To settle which strain along [001] under uniaxial stress yields a volume per atom of 23.36 Å³ for AlInP2 (P-4m2), within 0.01 Å³, a series of MACE-MPA-0 calculations was run in MACE 0.3.16. Because runs can only be performed at -3, -2, -1 and 0 %, the question comes down to choosing among these settings.

At 0 %, the opening run comes out at 23.49 Å³. It is known that stretching a crystal usually gives it more volume. Since the value found so far is too high, the search shifts accordingly to −1 %, where the result is 23.42 Å³. Fitting a straight line to the last two points puts the target near −1.9 %. At −2 %, the nearest setting available, the result is 23.36 Å³. The result sits close enough to the target to count as a hit, and the search finishes after three runs.

The following table brings all of the runs together, keeping the order in which they were done.

```
strain (%)  volume per atom (Å³)
0                          23.49
−1                         23.42
−2                         23.36
```